### Search among films with (11-20) faces that contain oxygen for a given electron affinity

Target electron affinity: 2.08 eV, within 0.10 eV. Candidates: 11 films with (11-20) faces that contain oxygen. Calculated one by one, r2SCAN, GPAW 26.7.0.

Each candidate already has a calculated band gap. The values are below.

```json
[
  {"candidate": "LuYO3(11-20)", "crystal structure": "P3m1", "film": "7.3 Å", "band gap (eV)": 3.12},
  {"candidate": "BaMgC2O6(11-20)", "crystal structure": "R-3m", "film": "10.1 Å", "band gap (eV)": 4.45},
  {"candidate": "KIO3(11-20)", "crystal structure": "R3m", "film": "9.2 Å", "band gap (eV)": 3.53},
  {"candidate": "NaCoO2(11-20)", "crystal structure": "R-3m", "film": "7.2 Å", "band gap (eV)": 0.41},
  {"candidate": "KNO3(11-20)", "crystal structure": "R3m", "film": "5.5 Å", "band gap (eV)": 3.92},
  {"candidate": "SrZrO2(11-20)", "crystal structure": "R3m", "film": "5.5 Å", "band gap (eV)": 0.17},
  {"candidate": "MgZnO2(11-20)", "crystal structure": "P-6m2", "film": "5.2 Å", "band gap (eV)": 1.80},
  {"candidate": "KBrO3(11-20)", "crystal structure": "R3m", "film": "5.9 Å", "band gap (eV)": 4.95},
  {"candidate": "PdAs2O6(11-20)", "crystal structure": "P-31m", "film": "9.8 Å", "band gap (eV)": 0.45},
  {"candidate": "YAlO3(11-20)", "crystal structure": "R-3c", "film": "8.0 Å", "band gap (eV)": 4.64},
  {"candidate": "AlInO3(11-20)", "crystal structure": "R3m", "film": "8.1 Å", "band gap (eV)": 2.11}
]
```

Earlier results on films with (11-20) faces that contain oxygen: as the band gap rises, the electron affinity mostly falls. A larger band gap usually means a smaller electron affinity. This guides which candidate to try.

Started with SrZrO2(11-20). Got 2.53 eV. The value is too high. With a larger band gap of 0.45 eV, PdAs2O6(11-20) is next and gives 6.35 eV. PdAs2O6(11-20) breaks the trend. Cannot rely on band gap alone. Search goes on. Over target, so larger band gap next. Candidate YAlO3(11-20), band gap 4.64 eV. Result: 2.07 eV. This is the crystal we were looking for. The search ends.